This page records a search among 14 films with (100) faces for an ionisation energy of 4.8 eV (tolerance 0.2 eV). Calculations were done one by one with r2SCAN in the unnamed plane-wave code. From earlier calculations I have the band gap for every candidate:

| candidate | crystal structure | film | band gap (eV) |
|---|---|---|---|
| YSc2InN4(100) | I-4m2 | 11.6 Å | 1.33 |
| Mg2ZnCdSe4(100) | I-42m | 14.8 Å | 0.88 |
| GaIn4Sb5(100) | I-4m2 | 4.6 Å | 0.99 |
| KAlF4(100) | – | 7 Å, F at the surface | 7.47 |
| Sr2ZnAsP(100) | Cmc2_1 | 8.4 Å | 0.91 |
| La2SbTe3(100) | P4/nmm | 8.8 Å | 0.39 |
| SrAlGaSe4(100) | P4/nbm | 7.7 Å | 2.89 |
| LiSiNO(100) | Pca2_1 | 5.2 Å | 4.03 |
| CdAg2SiS4(100) | I-42m | 11.0 Å | 1.41 |
| Li2ScInO4(100) | I-4m2 | 6.4 Å | 3.10 |
| Y2O3(100) | – | 11 Å, O at the surface | 4.04 |
| AlGaO3(100) | C2/m | 11.9 Å | 4.09 |
| Y2ScInN4(100) | I-4m2 | 9.6 Å | 1.59 |
| SnSiO4(100) | P-42_1m | 11.3 Å | 2.78 |

Earlier results for films with (100) faces show that those with a larger band gap mostly have a higher ionisation energy. I used this to guide the choice.

First candidate: Mg2ZnCdSe4(100), with 6.2 eV.

To bring the value down I chose La2SbTe3(100), with a smaller band gap (0.39 eV). It gives 4.8 eV.

That is close enough to 4.8 eV, so the search ends with this crystal.